**Target band gap within crystals that contain gallium**

Target: a band gap of 3.4 eV, within 0.1 eV, among 10 crystals that contain gallium. Calculations run one candidate at a time, with LDA in VASP. From earlier calculations, mean nearest-neighbour distance for each candidate is as follows.

| candidate | structure | mean nearest-neighbour distance (Å) |
|---|---|---|
| Sc3Ga2N5 | C2/m | 2.10 |
| GaAlN2 | R-3m | 2.04 |
| Ga2InSb3 | I-4m2 | 2.66 |
| Sc2GaN3 | I4/mmm | 2.14 |
| GaAl3N4 | P-43m | 1.89 |
| Ga5Sb2As3 | I-4m2 | 2.49 |
| GaInAs2 | Pmn2_1 | 2.47 |
| Ga2SeS | P3m1 | 2.38 |
| SrGa2 | P6/mmm | 2.75 |
| Ga2Ge2S5 | P-3m1 | 2.48 |

For crystals that contain gallium, earlier calculations found a smaller band gap mostly where the mean nearest-neighbour distance is larger. The next candidate is picked on that basis.

1. The first candidate is Sc2GaN3. Its band gap comes out as 0.2 eV.
2. To raise the result, the next crystal has a smaller mean nearest-neighbour distance: GaAl3N4, at 1.89 Å. Its calculation gives 3.4 eV.

Found after two runs: this crystal is within the tolerance of the target value.